Which of 8 films that contain hydrogen has an ionisation energy of 5.1 eV, within 0.1 eV? To answer this, the ionisation energy is calculated candidate by candidate at the LAK level using VASP 6.6.1. Prior to these calculations, all structures were relaxed using PBEsol.

The candidates are listed below together with their band gap, as obtained in earlier calculations.

| candidate | crystal structure | film | band gap (eV) |
|---|---|---|---|
| CsHClF(010) | Ima2 | 3.4 Å | 5.746 |
| BaSrH2Cl2(100) | – | 9 Å, Sr at the surface | 4.551 |
| Ca2HN(11-20) | P-3m1 | 10.4 Å | 0.850 |
| Ge4H(0001) | – | 13 Å, H-capped, H at the surface | 0.849 |
| KH(110) | rock salt | 4.0 Å | 3.026 |
| YHSe(11-20) | P-6m2 | 7.6 Å | 2.166 |
| LiH(110) | rock salt | 5.6 Å | 3.825 |
| BaCaH2Cl2(100) | – | 9 Å, Ca at the surface | 4.486 |

Among films that contain hydrogen, previous calculations show that a larger band gap generally accompanies a higher ionisation energy. The selection is informed by this correlation. We begin with BaCaH2Cl2(100), for which the ionisation energy is 6.3 eV. With the value too high, a smaller band gap is sought, and KH(110) (3.026 eV) is selected. It returns 3.8 eV. Joining the two most recent results with a straight line indicates a band gap of roughly 3.785 eV. LiH(110), at 3.825 eV, is the closest remaining choice and returns 4.8 eV. The search concludes without identifying a suitable crystal. The data gathered so far, together with the search criterion, place the required band gap in the range 3.825 eV to 4.486 eV, yet no candidate still awaiting calculation lies in this range. The nearest value, 4.8 eV, belongs to LiH(110).